Finding the biaxial strain in the (001) plane that gives FeMoSi2 (P2_1) a chosen volume per atom

Which biaxial strain in the (001) plane gives FeMoSi2 (P2_1) a volume per atom of 12.474 Å³? A deviation of up to 0.020 Å³ is accepted. The volume per atom is calculated with PBEsol in VASP 6.6.1. The available settings are -1, 0, +1 and +2 %. No others can be computed.

Start at 0 %. This gives 12.584 Å³. The value so far is too high. Since stretching a crystal usually gives it more volume, the next setting is -1 %. It gives 12.469 Å³. Close enough to the target of 12.474 Å³. The search ends after two runs.